## A worked example: the mean nearest-neighbour distance of Sr2Tl2PN (Pmmm) as a function of the pressure

The task: find the pressure at which Sr2Tl2PN (Pmmm) has a mean nearest-neighbour distance of 2.55 Å, give or take 0.01 Å. Calculations with r2SCAN, run in VASP 6.6.1, will answer it. You cannot pick any value you like here. Runs are possible at 0, 0.5, 1 and 2 GPa, and at no other settings.

To begin, a run at 0 GPa yields 2.59 Å.

So far the value is too high. Since pressure usually brings the atoms closer together, the next setting should lie on the side this points to, so we try 1 GPa. It gives 2.57 Å.

Next, we draw a straight line through the last two points. It meets the target near 2.00 GPa, so we run at 2 GPa, the closest setting, and get 2.55 Å.

This meets the target of 2.55 Å: at 2 GPa, the result is 2.55 Å, found after three runs in total.

The table below lists every run described above, in the order in which it was made.

```
pressure (GPa)  mean nearest-neighbour distance (Å)
0                                              2.59
1                                              2.57
2                                              2.55
```